The task is to find the shear strain between [001] and [110] at which SiO2 (rutile) has a mean nearest-neighbour distance of 1.7541 Å, to within 0.0010 Å. The calculations use BKS in LAMMPS. Only the following settings are available for runs: 0, +2.25, +4.5 and +6.75 %.

We begin at +2.25 % and obtain 1.7444 Å. Too low, but a single point says nothing about the slope. We therefore run at +6.75 %, which gives 1.7264 Å. A straight line through the last two runs reaches the target at about -0.2 %. The nearest available setting is 0 %, which gives 1.7543 Å. The value falls within the tolerance, so no further runs are needed. In all, the search took three runs.